## Finding the pressure that gives SrSnBr4 (P4/nmm) a chosen effective electron mass

Using r2SCAN+rVV10 in the unnamed plane-wave code, we look for the pressure at which SrSnBr4 (P4/nmm) has an effective electron mass of 0.53 mₑ, give or take 0.01 mₑ. The workflow can run calculations only at 0, 1, 2, 3 and 4 GPa.

A first run at 0 GPa yields 0.56 mₑ. The first run used the setting at one end of the available range, and its result was too high. That leaves only the settings on one side, so the workflow moves on to 2 GPa, which gives 0.51 mₑ. The linear estimate from the last two runs is about 1.2 GPa, so the next run is at 1 GPa, the nearest available setting. It gives 0.53 mₑ. That is close enough to 0.53 mₑ to fall within the tolerance, and the search stops after three runs.